How to find the biaxial strain in the (0001) plane that gives Ba2TaBiO6 (R-3) a wanted strain normal to the plane

Our question is simple to state: what biaxial strain in the (0001) plane brings the strain normal to the plane of Ba2TaBiO6 (R-3) to -0.7 %, to within 0.2 %? Calculations with r2SCAN in the unnamed plane-wave code will tell us. Runs are available at -1.6, -0.8, +0.8 and +1.6 % and at no other settings.

A first calculation at -0.8 % yields 0.8 %. Our current value is too high. Because a crystal that is stretched in a plane usually gets thinner across it, the next run uses +0.8 %, and the result is -0.8 %. That is within the tolerance, and no further runs are needed.